Problem: find one of 9 crystals of four elements with a maximum zone-centre phonon frequency without LO shift of 897 cm⁻¹, allowing 20 cm⁻¹. Calculations use SevenNet-l3i5 in SevenNet 0.13.0, one candidate at a time.

Earlier calculations give the following values of volume per atom for the candidates.

| candidate | volume per atom (Å³) |
|---|---|
| Si2GeSnO8 (P2/m) | 9.444 |
| CsAlSiO4 (P6_3) | 16.605 |
| LiHf4CuS8 (F-43m) | 20.248 |
| Sc2TiAlO6 (Fm-3m) | 10.582 |
| HfTi2CN2 (I4mm) | 10.668 |
| GaAuSeS (R3m) | 19.369 |
| Fe2BiSbO6 (R3) | 12.271 |
| NbGaPb2O6 (P4/mmm) | 13.176 |
| Ta5AlSiC3 (R3m) | 13.650 |

Earlier results for crystals of four elements show that those with a larger volume per atom mostly have a lower maximum zone-centre phonon frequency without LO shift. This guides the choice of the next candidate.

The first candidate is LiHf4CuS8. Its maximum zone-centre phonon frequency without LO shift comes out as 414 cm⁻¹.

The result is below target, so a smaller volume per atom is called for. NbGaPb2O6 has 13.176 Å³ and comes out at 698 cm⁻¹.

The result falls short of the target. We therefore choose Sc2TiAlO6, whose volume per atom is smaller (10.582 Å³), and obtain 885 cm⁻¹.

The result meets the target of 897 cm⁻¹, so this is the crystal that was looked for.